Aim: among 8 crystals that contain titanium, find one with a density of states at the Fermi level of 0.481 states/eV per atom (tolerance 0.020 states/eV per atom). Each candidate is calculated in turn with PBE, using FLEUR MaX-R8.1. The crystal structures used here come from relaxations done with PBEsol.

Known mean atomic mass for all candidates:

| candidate | mean atomic mass (u) |
|---|---|
| Ti3Co3SiGe2 (P-62m) | 54.9 |
| Ti3NiSi4 (Pm) | 39.3 |
| TiAs (P6_3/mmc) | 61.4 |
| TiN (P6_3/mmc) | 30.9 |
| Ti4Al2CO (P-3m1) | 34.2 |
| Pr2TiCdO6 (Fm-3m) | 53.8 |
| TiSi2 (Fddd) | 34.7 |
| Ti2AlN (P6_3/mmc) | 34.2 |

For crystals that contain titanium, a higher mean atomic mass has mostly gone with a higher density of states at the Fermi level in earlier results. This guides the choice here.

Run 1: Ti4Al2CO, with a density of states at the Fermi level of 0.391 states/eV per atom.

Since the last result is too low, tried TiSi2 (a higher mean atomic mass, 34.7 u) and got 0.377 states/eV per atom.

The result for TiSi2 runs counter to the rule and away from the target, which shows the mean atomic mass is not all that matters. The search goes on. Result below target. Next candidate Ti3NiSi4, whose mean atomic mass of 39.3 u is higher. It gives 0.480 states/eV per atom.

This crystal meets the target of 0.481 states/eV per atom. Search ended after three runs.